The biaxial strain in the (0001) plane at which the mean nearest-neighbour distance of Y3InN4 (R-3m) reaches 2.430 Å, within 0.003 Å, is sought. It is determined by calculations with PET-OMat-S+D3(BJ) in UPET. Calculations are available only at the settings -2.4, -1.2, 0, +1.2 and +2.4 %.

At 0 %, a value of 2.401 Å is obtained. The current value being too low, the next setting is taken on the side indicated by the fact that stretching a crystal usually moves its atoms apart. At +2.4 %, 2.429 Å is found. With this result inside the tolerance, the search is complete after two runs.